Finding the biaxial strain in its plane that gives MnBi2Te4 (single layer) a chosen ionisation energy

We searched for the biaxial strain in its plane that gave MnBi2Te4 (single layer) an ionisation energy of 4.78 eV, within 0.01 eV. The calculations used PBE+U in VASP. The geometries came from an earlier relaxation with PBEsol. Runs were possible only at -0.8, 0, +0.8 and +1.6 %.

First we tried 0 %. That gave 4.85 eV. This was too high. With one run only, the direction was unknown. A run at +1.6 % gave 4.98 eV. From the last two runs, a straight line gave about -0.86 %. We took -0.8 %, the closest available. It gave 4.79 eV. This was within the tolerance. The search stopped.

The table shows each run in turn, from the first to the last.

| strain (%) | ionisation energy (eV) |
|---|---|
| 0 | 4.85 |
| 1.6 | 4.98 |
| -0.8 | 4.79 |